So, for Si4GeC3 (P-43m): which biaxial strain in the (001) plane brings its mean nearest-neighbour distance to 1.9856 Å, to within 0.0010 Å? We'll work it out with PBE, using VASP 6.6.1. The runs are limited to -3, -2, -1 and 0 %, with nothing in between.

The first run, at 0 %, gives 2.0044 Å. The value so far is too high, and we know that stretching a crystal usually moves its atoms apart. That points us to -2 %, which gives 1.9857 Å. This result meets the target within the tolerance, and with two runs made, we're finished.